Among 12 crystals that contain aluminium, a crystal is sought whose bulk modulus equals 42 GPa to within 4 GPa. Candidates are calculated one after the other with PET-OMAD-S in UPET 0.3.1. For each candidate, the volume per atom has been obtained in earlier calculations. These values are as follows.

| candidate | volume per atom (Å³) |
|---|---|
| AlBAsN (R3m) | 12.357 |
| ZrHf3Al2C2 (P3m1) | 16.435 |
| AlInAs2 (P-4m2) | 25.409 |
| Al3Cu (I4/mmm) | 14.757 |
| ScAlInN3 (Cc) | 13.153 |
| Al3Ga3Sb2As4 (P3m1) | 24.756 |
| Al2GaIn2As4P (Cm) | 24.236 |
| Al3In (Cu3Au type) | 18.623 |
| NbAlC2 (P-6m2) | 10.698 |
| TiAl2 (fluorite) | 19.375 |
| AlGaBi2 (P-4m2) | 31.897 |
| InAlSb2 (R3m) | 31.750 |

Among crystals that contain aluminium, a larger volume per atom has mostly gone with a lower bulk modulus in earlier results, and the search makes use of this. For ZrHf3Al2C2, the first candidate, the calculated bulk modulus is 125 GPa. Since the value is too high, a candidate with a larger volume per atom follows, namely AlInAs2 with 25.409 Å³. The calculation gives 60 GPa. With the value too high, InAlSb2 is chosen next for its larger volume per atom of 31.750 Å³. Its result is 47 GPa. The result lies above the target. Moving to a larger volume per atom, the next candidate is AlGaBi2, at 31.897 Å³, and it gives 41 GPa. Having reached the target after four runs, the search ends with this crystal.